This section seeks the biaxial strain in the (0001) plane for which SiO2 (P3_221) attains a minimum direct gap of 7.941 eV, allowing a deviation of 0.008 eV. The minimum direct gap is calculated with HSE06@PBE using GPAW. The crystal structures used in these calculations had previously been relaxed with PBE. Runs were possible at -3, -2, -1 and 0 % only, and the discussion below is confined to these settings.

Beginning at 0 %, the first run returns 7.834 eV. The value obtained at the extreme setting used first is too low. This leaves only the settings on one side to be examined, beginning with -2 %, for which the calculation gives 7.918 eV. Linear estimation from the two latest runs suggests a setting of about -2.5 %. The nearest available choice, -3 %, is calculated next and yields 7.957 eV. No available setting reproduces the target of 7.941 eV within the tolerance. The target lies between the results for the neighbouring settings -3 % and -2 %, yet neither is sufficiently close. The nearer of the two is -3 %, with 7.957 eV, and a linear interpolation between the two results reaches the target at approximately -2.6 %.